Among 9 crystals of four elements, I look for one whose band gap is 0.400 eV within 0.090 eV. Each candidate gets its own WC calculation in GPAW. I took the structures from an earlier relaxation with HSE06. The candidates and their known mean atomic mass are as follows.

```
candidate	mean atomic mass (u)
ZnSiAsP (I2_12_12_1)	49.84
YSc2Cu3O6 (C2/m)	38.79
Pb4TeSeS2 (P2/m)	137.44
Cd2SiSnP4 (I-4)	61.94
Al2CuAuSe4 (I-4)	78.80
In2Ag2TeSe3 (C2)	101.24
Hf2SiGeO8 (I-4m2)	48.81
Rb2Li2Br2O (I4/mmm)	51.52
Cs2NiBrCl5 (I4mm)	64.63
```

Earlier results for crystals of four elements show that those with a higher mean atomic mass mostly have a smaller value of band gap. I use this to choose the next candidate. My first run is for Cd2SiSnP4, and the result is 1.072 eV. That is too high, so I take a crystal with a higher mean atomic mass next: Al2CuAuSe4, whose mean atomic mass is 78.80 u. It gives 0.519 eV. Too high, so I move to a higher mean atomic mass and pick In2Ag2TeSe3 (101.24 u). The result is 0.000 eV. No untried candidate has a mean atomic mass in the window from 78.80 u to 101.24 u, which is where the results and the search rule point. I therefore end the search after three runs. The nearest value came from Al2CuAuSe4: 0.519 eV.